**Searching crystals that contain cadmium for a specified formation energy**

Among 13 crystals that contain cadmium, one with a formation energy of −1.3262 eV/atom to within 0.0500 eV/atom is sought. Candidates are calculated one after another, using AM05 in SIESTA. For each candidate, the mean nearest-neighbour distance from earlier calculations is given in the following table.

| candidate | structure | mean nearest-neighbour distance (Å) |
|---|---|---|
| V2ZnCdO7 | C2 | 1.7902 |
| InCd2AuSe4 | I-42m | 2.6241 |
| CaCd2Sb2 | P-3m1 | 2.9486 |
| ZnCd3Se4 | P-43m | 2.5250 |
| ZnCd2HgSe2S2 | R3m | 2.5078 |
| Cd2PCl | R-3m | 2.7241 |
| AlCd2AuTe4 | I-42m | 2.7002 |
| CdSnO3 | R32 | 2.1347 |
| LiCdAg6 | P4/mmm | 2.8408 |
| MgCd2HgSe4 | Cm | 2.6360 |
| Mg3CdSe2S2 | Cmm2 | 2.5174 |
| NaAlCd2Te4 | I-42m | 2.7224 |
| Cd2NF | R-3m | 2.3798 |

Among crystals that contain cadmium, a larger mean nearest-neighbour distance has in earlier results mostly gone with a higher formation energy, and the choice is made accordingly. The first calculation, for NaAlCd2Te4, gives −0.4699 eV/atom. This is above the target, so a crystal with a smaller mean nearest-neighbour distance is taken next: CdSnO3, with a mean nearest-neighbour distance of 2.1347 Å. It gives −1.3446 eV/atom. The result agrees with the target of −1.3262 eV/atom within the tolerance, and this crystal is therefore the one that was sought.